We set out to find which pressure gives Na3InF6 (Fm-3m) a minimum direct gap of 5.54 eV, within 0.03 eV, by calculating with optB86b-vdW in VASP 6.6.1. Each structure had first been relaxed with PBEsol, a separate method from that used for the calculations themselves. Only certain settings are open to the calculations here, namely 0, 5, 10 and 20 GPa.

Starting at 10 GPa, we obtain 5.33 eV. The result lies below the target. To learn which way to move, we need a second point, so the next run is at 5 GPa. It comes out at 5.19 eV. A straight line through the last two runs reaches the target at about 17.5 GPa. The nearest available setting is 20 GPa, which gives 5.54 eV. The result is within the tolerance, so the search finishes after three runs.